**Choosing the biaxial strain in the (001) plane that gives TiWTe8 (P422) its target volume per atom**

Problem: at which biaxial strain in the (001) plane does the volume per atom of TiWTe8 (P422) reach 27.2 Å³, to within 0.1 Å³? This is answered by calculations with PBEsol in GPAW. The runs are restricted to -2.4, -1.2, 0, +1.2 and +2.4 %, and no other settings are available.

Starting at 0 %, the calculation gives 27.8 Å³. The current result is too high. Given that stretching a crystal usually gives it more volume, −1.2 % is the sensible next choice, and it yields 27.2 Å³. That lies within the tolerance, and the search is complete after two runs.